Question: at which biaxial strain in the (0001) plane does the mean nearest-neighbour distance of Al2GaInO6 (R3) reach 1.9265 Å, within 0.0020 Å? Calculations with PET-OMat-S in UPET are used to answer it. Runs are available only at -1.6, -0.8, 0, +0.8 and +1.6 %.

The first run, at -0.8 %, gives 1.9298 Å.

The value so far is too high. Since stretching a crystal usually moves its atoms apart, the next run moves to -1.6 %, which gives 1.9222 Å.

The search ends without a match. The target of 1.9265 Å lies between the results for -1.6 % and -0.8 %, two neighbouring settings, but neither is within tolerance. The closest is -0.8 %, with 1.9298 Å. A straight line between the two results reaches the target at about -1.15 %.